Crystals of two elements: screening by mean nearest-neighbour distance

Calculations with rigid-ion Morse in LAMMPS 22 Jul 2025 are made, one candidate after another, to find which of 8 crystals of two elements reaches a mean nearest-neighbour distance of 2.2717 Å within 0.0100 Å. The candidates, together with their known mean atomic mass, are as follows:

| candidate | structure | mean atomic mass (u) |
|---|---|---|
| SnO2 | rutile | 50 |
| SiO2 | P4_2/mnm | 20 |
| ZnO | P4_2/mnm | 41 |
| Al2O3 | P-4m2 | 20 |
| ZrO2 | Pca2_1 | 41 |
| ZnO | wurtzite | 41 |
| ZrO2 | fluorite | 41 |
| Gd2O3 | C2/m | 72 |

For crystals of two elements, previous results indicate that the mean nearest-neighbour distance is mostly larger where the mean atomic mass is higher. The choice of the next candidate is based on this trend.

For ZrO2 (Pca2_1), the first candidate, the calculation yields 2.1069 Å. Being too low, this result points to a crystal with a higher mean atomic mass. The choice falls on SnO2 (50 u), which yields 2.0394 Å. This runs counter to the guiding tendency: SnO2 is further from the target than before. The mean atomic mass accounts for the result only in part, and the search continues. As the result falls short of the target, the next candidate should have a higher mean atomic mass. Gd2O3, with 72 u, gives 2.2730 Å. This value agrees with the target of 2.2717 Å within the tolerance, so this crystal is the one sought.